The task is to find the pressure at which Al3B5N8 (Pmm2) has a lattice parameter a of 2.698 Å. A result within 0.001 Å counts. We use rev-vdW-DF2 in Quantum ESPRESSO 7.5. Our choice is limited to 0, 1.5, 3, 4.5 and 6 GPa. Any other setting is outside what we can compute.

The first run is at 0 GPa. It gives 2.706 Å. So far the value is too high. Since pressure usually shortens the lattice parameters, the search moves to 3 GPa. That run gives 2.698 Å. That is within the tolerance, so the search ends.